Using PBE in Quantum ESPRESSO, I searched for the pressure at which FeNi2Ir (Pmm2) has a lattice parameter c of 7.261 Å, to within 0.006 Å. The available runs cover 0, 3, 6 and 12 GPa and nothing in between.

I start at 0 GPa and get 7.293 Å.

At this point the value was too high, and it is known that pressure usually shortens the lattice parameters. Following that, I tried 6 GPa, which gave 7.226 Å.

The linear estimate from the last two points is 2.9 GPa. I take 3 GPa as the nearest available setting. It gives 7.259 Å.

This result meets the target within the tolerance, and three runs were enough.